**Search over share of O replaced by S for the volume per atom of CdAl2O4 (spinel)**

For CdAl2O4 (spinel), the share of O replaced by S giving a volume per atom of 14.239 Å³, within 0.400 Å³, was sought. The runs used r2SCAN in VASP. Runs were available for 0, 25, 50, 87.5 and 100 %, and only for these.

At 25 %, the starting point, the result was 12.350 Å³. Since the result was too low and a single run gave no direction, a second run followed at 87.5 %. The result was 18.106 Å³.

From the last two runs, a linear estimate placed the target near 46 %. Since 50 % was the closest available setting, it was used, giving 14.275 Å³. Since this met the target within the tolerance, the search was complete after three runs.